### Share of Ti replaced by Pd required for a given distance to the site's neighbours of TiO2 (I4_1/amd)

The aim is to find the share of Ti replaced by Pd at which the distance to the site's neighbours of TiO2 (I4_1/amd) reaches 1.9362 Å, within 0.0010 Å. This is determined with HISS calculations in the unnamed code. Runs are available at 0, 5.56, 10 and 25 % and at no intermediate or further settings.

A first run at 10 % results in 1.9544 Å.

The value is above the target, and the direction of change is not yet known, so a second run is done at 5.56 %, giving 1.9542 Å.

The last step went in the right direction but not far enough, so the next run is at 0 %. It gives 1.9357 Å.

At 0 %, the result of 1.9357 Å meets the target of 1.9362 Å. In total three runs were needed.